It is to be determined at which biaxial strain in the (110) plane the density of Ni5Au3 (I4/mmm) is 13.590 g/cm³, with a tolerance of 0.020 g/cm³. PBE calculations in VASP are used for this. The choice of setting is confined to -3, -2, -1 and 0 %, as runs cannot be performed anywhere else.

A first run was made at 0 %, giving 13.499 g/cm³. It is known that stretching a crystal usually lowers its density. As the current value is too low, −1 % is chosen for the next run, and a value of 13.602 g/cm³ is obtained. The target is met at −1 %, with 13.602 g/cm³. In total, two runs were made.